## Progress on a search of films that contain strontium by surface energy

Among 12 films that contain strontium, we want one with a surface energy of 0.502 J/m², accepting a deviation of up to 0.030 J/m². The candidates are run one by one with PBE in Quantum ESPRESSO.

We start from the mean nearest-neighbour distance of each candidate, which earlier calculations provide:

<table>
<tr><th>candidate</th><th>crystal structure</th><th>film</th><th>mean nearest-neighbour distance (Å)</th></tr>
<tr><td>SrNi2Ge2(100)</td><td>I4/mmm</td><td>4.2 Å</td><td>2.4559</td></tr>
<tr><td>Sr2CuBr2O2(100)</td><td>I4/mmm</td><td>6.0 Å</td><td>2.5068</td></tr>
<tr><td>SrPtSi(001)</td><td>P2_13</td><td>13.1 Å</td><td>2.6012</td></tr>
<tr><td>SrO(001)</td><td>rock salt</td><td>7.8 Å</td><td>2.5382</td></tr>
<tr><td>Sr2TiSnO6(100)</td><td>I4/m</td><td>11.3 Å</td><td>2.0586</td></tr>
<tr><td>SrSb2O6(11-20)</td><td>P-31m</td><td>8.1 Å</td><td>2.0180</td></tr>
<tr><td>K2Ba3Sr3(11-20)</td><td>R3m</td><td>7.1 Å</td><td>4.2512</td></tr>
<tr><td>Sr2TiNbO6(100)</td><td>I4/m</td><td>11.3 Å</td><td>2.0616</td></tr>
<tr><td>SrHg(110)</td><td>CsCl type</td><td>14.2 Å</td><td>3.4183</td></tr>
<tr><td>SrSi2(110)</td><td>I4_1/amd</td><td>4.7 Å</td><td>2.6163</td></tr>
<tr><td>Ba3SrBi2(100)</td><td>Immm</td><td>10.6 Å</td><td>3.5603</td></tr>
<tr><td>Sr2N(11-20)</td><td>R-3m</td><td>9.6 Å</td><td>2.4343</td></tr>
</table>

For films that contain strontium, previous results suggest that the mean nearest-neighbour distance and the surface energy tend to move in opposite directions: a larger mean nearest-neighbour distance mostly means a lower surface energy. The search makes use of this.

A first run for SrNi2Ge2(100) yields 0.949 J/m². The target lies lower, so we went to a crystal with a larger mean nearest-neighbour distance: SrHg(110), at 3.4183 Å, which gives 0.491 J/m². With this value inside the tolerance, the search is complete and this crystal is the answer.